## Search among crystals that contain oxygen for a target minimum direct gap

This section looks for a minimum direct gap of 2.83 eV among 11 crystals that contain oxygen, with a tolerance of 0.20 eV. Calculations use r2SCAN in the unnamed plane-wave code and are done one by one. The table below lists the formation energy of each candidate from earlier calculations.

```
candidate,structure,formation energy (eV/atom)
RbBrO3,R3m,-0.7170
LuTaO4,Pmn2_1,-3.3367
Ag2O3,Fdd2,-0.0451
ZrGeO4,C2/m,-2.6699
KLaSn2O6,P4/mmm,-2.3703
Sr2ZrHfO6,Fm-3m,-3.5808
TlCu7O4,C2/m,-0.5034
TiC3O8,C2,-1.4818
BaSO3,P2_1/m,-2.3723
Si3GeO8,P4/mmm,-1.4924
ZrSiO4,P4/mmm,-2.4715
```

For crystals that contain oxygen, a higher formation energy mostly goes with a smaller minimum direct gap. The choice of candidate follows this. The search begins with Ag2O3. The calculated minimum direct gap is 0.89 eV. This is too low. A crystal with a lower formation energy is next: TiC3O8, with −1.4818 eV/atom. It gives 2.99 eV. This crystal is the one that was looked for.